For InSb (zinc blende), the share of In replaced by Ga is sought at which the mean nearest-neighbour distance comes to 2.75 Å within 0.01 Å. The runs use WC in SIESTA 5.4.2. Calculations are available only at the following settings: 0, 25, 50, 75 and 100 %.

Starting at 75 %, the value comes out as 2.70 Å. Since the value is too low and its trend unknown, a second run is made at 50 %. It yields 2.72 Å.

The last step went the right way but not far enough, so the next run is at 25 %. It gives 2.75 Å. This is within the tolerance, which ends the search after three runs.

The runs described above are listed below in the order in which they were made.

| share replaced (%) | mean nearest-neighbour distance (Å) |
|---|---|
| 75 | 2.70 |
| 50 | 2.72 |
| 25 | 2.75 |